Finding a crystal with a chosen minimum direct gap among crystals of space group P6_3/mmc

Consider 11 crystals of space group P6_3/mmc. Using PBE in CP2K 2026.2, we calculate the minimum direct gap candidate by candidate until one reaches 0.4 eV within 0.1 eV. The table below lists, for each candidate, the formation energy obtained in earlier calculations.

| candidate | formation energy (eV/atom) |
|---|---|
| CoAgO2 | -0.7843 |
| YN | -1.6961 |
| KMnI3 | -1.0484 |
| LiNbS2 | -1.3627 |
| Ca3ReH7 | -0.4653 |
| BaSnO3 | -1.8752 |
| Na3P | -0.3379 |
| LaLuO3 | -3.4346 |
| SnO2 | -0.9713 |
| PbSe | -0.4720 |
| AlAuO2 | -1.8676 |

Earlier results for crystals of space group P6_3/mmc show that formation energy and minimum direct gap mostly move in opposite directions, so that a higher formation energy tends to go with a smaller value of minimum direct gap. We use this to guide the choice among the candidates.

The first candidate is LiNbS2, and its minimum direct gap comes out as 1.6 eV. Since the result is too high, we choose Na3P, whose formation energy of -0.3379 eV/atom is higher. The calculation gives 0.4 eV. This is the crystal we were looking for, and it took two runs to find it.